The aim here is to find the thickness of a hydrogen-capped film with (110) faces at which GeSn (zinc blende) has a minimum direct gap of 0.50 eV, to within 0.06 eV. The runs were done with PBEsol in GPAW. Calculations are available only at the following settings: 4.3, 6.5, 8.6 and 10.8 Å.

The search begins at 8.6 Å, which gives 0.79 eV.

That is too high, and one run alone does not show which way to move, so a second run was made at 10.8 Å. It gives 0.54 eV.

This is within the tolerance of the target, so the search stops here after two runs.